To find which of 13 crystals of space group P-6m2 has a Sommerfeld coefficient of 0.83 mJ/(K²·mol of atoms) within 0.09 mJ/(K²·mol of atoms), I calculated the Sommerfeld coefficient for one candidate at a time with PBEsol+DMFT in w2dynamics. The crystal structures were relaxed beforehand with r2SCAN, not with the method used for these values. The calculations assume a paramagnet at 600 K. From earlier calculations we already know the quasiparticle mass enhancement of each candidate:

```
candidate   mass enhancement
Ta3MoN4                 1.06
TaRh6Mo                 1.16
TaNbC2                  1.03
Ti2Ta2VN5               1.25
Sr2NiCuP2               1.36
Mo2P3                   1.08
Sr2NiCuAs2              1.55
TiTaAlC                 1.07
TaAlMoC                 1.06
Cr3W2N5                 2.06
Ta2Nb2VN5               1.12
W3Mo2C5                 1.03
Sr2NiCuSb2              1.78
```

What helps in picking candidates is that, for crystals of space group P-6m2, earlier results mostly pair a larger quasiparticle mass enhancement with a larger Sommerfeld coefficient.

For TaRh6Mo, the first one tried, the Sommerfeld coefficient is 1.93 mJ/(K²·mol of atoms). That is too high, so the next candidate should have a smaller quasiparticle mass enhancement: TaNbC2, with 1.03. It gives 0.87 mJ/(K²·mol of atoms). So this crystal is the one, found after two runs.